Using SIESTA with LDA, we search for the biaxial strain in the (0001) plane that gives GaIn3Se3S (P3m1) a volume per atom of 24.86 Å³, accepting any result within 0.08 Å³ of this value. Within the present set of calculations, the setting can take only the values -4.5, -3, -1.5 and 0 %, and values in between are not accessible.

The first run, at 0 %, gives 26.47 Å³. As the current result is too high and stretching a crystal usually gives it more volume, the search continues on the side this indicates, with -3 %. That run gives 25.40 Å³.

Fitting a straight line to the last two results suggests a setting of about -4.5 %. The run at -4.5 %, which is closest to this estimate, gives 24.86 Å³. The target of 24.86 Å³ is thus met within the tolerance, which concludes the search.